Ni3Ge (Cu3Au type): the share of Ge replaced by Ga that gives a chosen maximum lasting d-shell moment

This section asks which share of Ge replaced by Ga gives Ni3Ge (Cu3Au type) a maximum lasting d-shell moment of 0.153 μB, within 0.005 μB, and answers it with PBEsol+DMFT calculations in w2dynamics. The structures entering these calculations are those obtained earlier by relaxation with r2SCAN. The DMFT results are for the paramagnetic state at 600 K. Calculations can be done at 0, 33.3, 66.7 and 100 % and at no other setting.

Starting at 100 %, the result is 0.166 μB.
A value that is too high at the outermost setting leaves a single direction open. The search therefore continues with 66.7 % and obtains 0.151 μB.
This is within the tolerance, and the search ends.
Interpolation between the runs places an exact value of 0.153 μB at about 71.1 %.